The task in this exercise is to find the thickness of a film with (0001) faces that brings the electron affinity of Na3Sb (P6_3/mmc) to 2.210 eV, to within 0.007 eV, using PBE as implemented in VASP. Calculations are available only at the following settings: 4.8, 9.5, 14.3 and 19.1 Å.

The first run, at 19.1 Å, gives 2.358 eV. Here the first result is too high, and it came from an extreme setting. That leaves settings on one side only. Taking 14.3 Å next, we obtain 2.324 eV. Still short of the target, so we continue to 9.5 Å, which gives 2.302 eV. Continuing in the same direction to 4.8 Å gives 2.211 eV. This is within the tolerance, so the search ends.